The hunt through crystals that contain lithium for a given maximum zone-centre phonon frequency without LO shift

The goal is a crystal with a maximum zone-centre phonon frequency without LO shift of 358.03 cm⁻¹, within 20.00 cm⁻¹, from a pool of 14 crystals that contain lithium. Calculations with MACE-MPA-0, run in MACE 0.3.16, check the candidates one by one. The table shows the bulk modulus for every candidate, taken from earlier calculations.

| candidate | bulk modulus (GPa) |
|---|---|
| Li6CuCl8 (Fm-3m) | 31.78 |
| LiGeNO (Pca2_1) | 82.57 |
| LiAgB2O4 (I-4) | 178.53 |
| Li2Ag (R3m) | 30.24 |
| Li2NbOsO6 (R-3) | 129.43 |
| LiGaS2 (I-42d) | 45.87 |
| Li3Mg2 (C2/m) | 24.19 |
| Li2AlGaO4 (C2/m) | 144.85 |
| LiAlTe2 (R3m) | 28.83 |
| LiAg3Rh2O6 (C2/m) | 91.84 |
| LiCuBi2S6 (R3) | 57.17 |
| Li2NbCr3O8 (R-3m) | 103.94 |
| LiGaO2 (R-3m) | 125.12 |
| LiFe6SiGe3 (R3m) | 119.07 |

Earlier results for crystals that contain lithium show that those with a higher bulk modulus mostly have a higher maximum zone-centre phonon frequency without LO shift. This guides the choice of the next candidate.

First up is Li3Mg2, which gives 319.01 cm⁻¹. The value falls short, which calls for a higher bulk modulus. Next comes Li6CuCl8, with 31.78 GPa, and it yields 351.43 cm⁻¹. This crystal meets the target, and the search stops here.